# Finding the strain along [001] under uniaxial stress that gives ScTaO4 (Pnc2) the wanted volume per atom

I looked for the strain along [001] under uniaxial stress at which ScTaO4 (Pnc2) has a volume per atom of 11.619 Å³, allowing 0.008 Å³ either way, using PBEsol in the unnamed plane-wave code. As it stands, we can compute results at -1.6, -0.8, 0, +0.8 and +1.6 % and at no other settings.

At 0 %, the first calculation gave 11.543 Å³. With the result too low, I relied on the fact that stretching a crystal usually gives it more volume. That points towards +1.6 %, which gave 11.616 Å³. As this is within the tolerance, no further runs were needed. The search took two runs in total.